Using PBE in SIESTA 5.4.2, I searched for the share of Br replaced by I that gives CsBr (CsCl type) a band gap of 4.275 eV, within 0.030 eV. I could only run the calculations at 0, 25, 50, 75 and 100 %.

The first run, at 100 %, gives 3.883 eV.

The first run uses the setting at one end of the range and gives a value that is too low. Only settings on one side remain, so 75 % comes next. It gives 3.970 eV.

I move further in the same direction to 25 %, since the last step was not enough. This gives 4.262 eV.

This falls within the tolerance, so I ended the search.